## How to tune the uniaxial stress of Cu2As2O7 (C2/m) through the strain along [001] under uniaxial stress

We look for the strain along [001] under uniaxial stress at which Cu2As2O7 (C2/m) has a uniaxial stress of -0.655 GPa. A result within 0.100 GPa of this counts as a match. All runs use r2SCAN in VASP 6.6.1. To answer this, we work with a short list of settings: -1.6, -0.8, +0.8 and +1.6 %. No other settings can be used for the runs.

We begin at +0.8 %. This first run gives 0.590 GPa.

Let us use what we know from physics. The current value is too high, and more stretching needs more tensile stress. That points us toward -0.8 %, and the calculation gives -0.609 GPa. We have reached -0.655 GPa within the tolerance, and the search ends here.